We looked for the pressure that brings the maximum atomic spin moment of FeNi (P4/mmm) to 2.459 μB, with a tolerance of 0.007 μB, using PBEsol in VASP. The runs were limited to 0, 3, 6 and 9 GPa, so no other settings were available to us.

At 0 GPa, the result is 2.533 μB. The value from the first run, at the extreme setting, was too high. With only one direction left to go, we moved on to 3 GPa. This run gave 2.504 μB. The linear estimate from the last two runs is about 7.7 GPa. We used 9 GPa, the nearest available setting, which gives 2.439 μB. A straight line through the last two runs reaches the target at about 7.2 GPa. The nearest setting we can use is 6 GPa, and it gives 2.472 μB. Neither 6 GPa nor 9 GPa gets within the tolerance of the target, even though 2.459 μB lies between their results and no setting lies between them. The best we have is 6 GPa at 2.472 μB. Interpolating linearly gives an estimate of about 7.2 GPa.